### Search among crystals of space group R3 for a given elastic constant C44

Task: find which of 11 crystals of space group R3 has an elastic constant C44 of 64.98 GPa, within 2.00 GPa. The elastic constant C44 is calculated for one candidate at a time with SevenNet-l3i5 in SevenNet.

The table lists the formation energy for each candidate, taken from earlier calculations.

| candidate | formation energy (eV/atom) |
|---|---|
| CaZnSn2O6 | -1.88 |
| MgCdSn2O6 | -1.75 |
| CaSc2HfO6 | -3.44 |
| MgZn3Cu2O6 | -1.24 |
| Sc2GaInO6 | -2.57 |
| Lu2ScAlO6 | -3.40 |
| YAlGa2O6 | -2.48 |
| Cd6Se5S | -0.63 |
| Sc2GaInSe6 | -1.02 |
| Sc2GaInS6 | -1.17 |
| Co3PtSi4 | -0.56 |

Earlier results for crystals of space group R3 indicate that those with a higher formation energy mostly have a lower elastic constant C44, and the search uses this.

Run 1: Lu2ScAlO6, giving 79.95 GPa. The result lies above the target, so the search moves to a higher formation energy. Sc2GaInO6, at -2.57 eV/atom, gives 67.51 GPa. Linear estimate: formation energy of about -2.40 eV/atom. Nearest remaining candidate: YAlGa2O6 (-2.48 eV/atom), giving 63.65 GPa. This crystal is the one sought, and the search ends.